Among 10 crystals of space group P6_3mc, which one has a maximum zone-centre phonon frequency without LO shift of 232.64 cm⁻¹, within 8.00 cm⁻¹? PBE+D3(BJ) calculations in VASP are run for one candidate at a time. Mean nearest-neighbour distance for each candidate, from earlier calculations:

```
candidate  mean nearest-neighbour distance (Å)
BiTeI                                    3.119
HfS2                                     2.536
CdCl2                                    2.655
NbTeSe                                   2.658
SnS2                                     2.582
CdI2                                     3.000
MoTeSe                                   2.596
YTeCl                                    2.853
GaInSe2                                  2.571
SiC                                      1.881
```

For crystals of space group P6_3mc, earlier results indicate that the maximum zone-centre phonon frequency without LO shift is mostly lower where the mean nearest-neighbour distance is larger. The search uses this to decide which candidate to try.

The search starts with GaInSe2. The result is 265.64 cm⁻¹. That is too high. So the next candidate has a larger mean nearest-neighbour distance: MoTeSe, with 2.596 Å. It gives 321.21 cm⁻¹. MoTeSe goes against the rule of thumb. Its result is further from the target. The mean nearest-neighbour distance alone does not decide. The search continues. As the value is too high, the search moved to a larger mean nearest-neighbour distance, taking NbTeSe (2.658 Å). The outcome was 282.39 cm⁻¹. Too high, so the search moves to a larger mean nearest-neighbour distance. YTeCl has 2.853 Å and gives 226.92 cm⁻¹. This crystal meets the target. Done.